### Exercise: tuning the lattice parameter b of Cu2P2O7 (C2/m) through the pressure

The task is to find the pressure that brings the lattice parameter b of Cu2P2O7 (C2/m) to 7.9586 Å, within 0.0080 Å. Each run is a calculation with PBEsol in VASP. The allowed settings are 0, 3, 6 and 12 GPa, and no others.

Start with a run at 0 GPa. This gives 8.1257 Å. We have a value that is too high. It is known that pressure usually shortens the lattice parameters. That points the search toward 6 GPa. With 6 GPa we obtain 8.0365 Å.

A linear estimate from the last two runs gives about 11.2 GPa. The nearest setting we can use is 12 GPa. There the value is 7.9584 Å. This is within the tolerance. The search ends here.